This section searches 10 crystals of space group P3m1 that contain phosphorus for one with a density of 4.36 g/cm³. A deviation of 0.10 g/cm³ is allowed. Each candidate is calculated separately with PBE in GPAW 26.7.0. The mean atomic mass is already known for every candidate. It is listed in the table below.

<table>
<tr><th>candidate</th><th>mean atomic mass (u)</th></tr>
<tr><td>Ga2BP3</td><td>40.5</td></tr>
<tr><td>AlSbAsP</td><td>63.7</td></tr>
<tr><td>Al3SbAsP</td><td>51.4</td></tr>
<tr><td>Al5InP6</td><td>36.3</td></tr>
<tr><td>Mg4SiSn3P8</td><td>45.6</td></tr>
<tr><td>In3PN2</td><td>67.2</td></tr>
<tr><td>MnCdPI</td><td>81.3</td></tr>
<tr><td>Al2SbP</td><td>51.7</td></tr>
<tr><td>Al3AsPN</td><td>33.5</td></tr>
<tr><td>Al3BiSbP</td><td>73.8</td></tr>
</table>

We use a trend to guide the search. For crystals of space group P3m1 that contain phosphorus, earlier results link a higher mean atomic mass to a higher density in most cases.

1. The first crystal to be calculated is AlSbAsP. It gives 3.71 g/cm³.
2. This result is too low. So the next candidate should have a higher mean atomic mass. I chose Al3BiSbP, with a mean atomic mass of 73.8 u. It gives 4.42 g/cm³.

This crystal meets the target. No further candidates need to be checked.